**Screening crystals of space group Pn-3m for a given bulk modulus**

Among 8 crystals of space group Pn-3m, which has a bulk modulus of 141.5 GPa, within 4.0 GPa? To find out, we calculated the bulk modulus of one candidate at a time with PET-OMat-S in UPET 0.3.1.

The following table lists the volume per atom of each candidate, taken from earlier calculations.

```
candidate  volume per atom (Å³)
Mg3CdGe2                 22.560
Hg3As2                   28.359
Co2SiGe3                 14.553
Na2O                     21.539
Al2NiCu5                 12.177
Cd3Sb2                   32.277
Co2Si3Ge                 13.480
Mg3ZnSi2                 20.415
```

For crystals of space group Pn-3m, earlier results indicate that the bulk modulus is mostly lower where the volume per atom is larger. The choice of candidates follows this trend.

For the first candidate, Cd3Sb2, the calculation yields a bulk modulus of 39.8 GPa.

This is below the target, so we turned to Mg3ZnSi2, whose volume per atom of 20.415 Å³ is smaller. Its result is 57.9 GPa.

This is too low, so the next candidate should have a smaller volume per atom. We chose Al2NiCu5, with a volume per atom of 12.177 Å³, which gives 141.6 GPa.

With this result, the crystal is identified after three runs.